### Search over biaxial strain in the (001) plane for a target in-plane stress of GaAs (zinc blende)

At which biaxial strain in the (001) plane does the in-plane stress of GaAs (zinc blende) come to 1.52 GPa, within 0.20 GPa? Runs with GFN1-xTB in tblite 0.8.0 were made to find out. Only the settings -2, -1, +1 and +2 % were available for the runs.

The search began at -1 %, which gave -0.87 GPa. With the value so far too low, the search moved to the side indicated by the physics, because more stretching needs more tensile stress. The run at +1 % gave 0.79 GPa.

The last two runs, joined by a straight line, met the target near +1.9 %. The next run used +2 %, as near as was available, and gave 1.53 GPa. This was within the tolerance, and the search ended after three runs.